We look for the share of Ga replaced by In that brings the band gap of GaP (zinc blende) to 1.348 eV, allowing a deviation of 0.050 eV. Each run uses HSE06@PBE in GPAW 26.7.0. The geometry of each crystal was taken from a previous relaxation with PBEsol. We are restricted to runs at 0, 25, 50, 75 and 100 %.

We start at 75 %. The result is 1.556 eV. This is too high, and a single run does not show which way to go, so a second run is made at 25 %. It gives 2.020 eV.

A linear estimate based on the last two runs gives about 97 %. Running at the nearest setting, 100 %, yields 1.323 eV. No more runs are needed, since this result is within the tolerance of the target.